Target: a volume per atom of 26.54 Å³ for S (R-3), with a tolerance of 0.04 Å³. We vary the biaxial strain in the (0001) plane and calculate each case with HSE06+D3 in VASP. The settings we can actually compute are 0, +0.75, +1.5 and +2.25 %, and no others.

At 0 % the result is 26.02 Å³. We are too low at the moment. We know that stretching a crystal usually gives it more volume. That points to +1.5 %, which gives 26.56 Å³. The result matches 26.54 Å³ within the tolerance, which ends the search after two runs. Exactly 26.54 Å³ lies, by interpolation, at about +1.444 %.